The question here is which biaxial strain in the (100) plane gives ZrSi5N8 (Pm) a mean nearest-neighbour distance of 1.752 Å, within 0.001 Å. I calculated it with PBE in VASP 6.6.1. I have -2.4, -1.6, -0.8 and 0 % to choose from when setting up runs, and nothing in between.

Starting at -2.4 %, I get 1.747 Å. The result so far is too low. Since stretching a crystal usually moves its atoms apart, I moved to -0.8 %, which gives 1.757 Å. From a linear estimate over the last two runs, the target should be near -1.60 %. The nearest setting I can use is -1.6 %: 1.752 Å. That is within the tolerance, so the search ends here.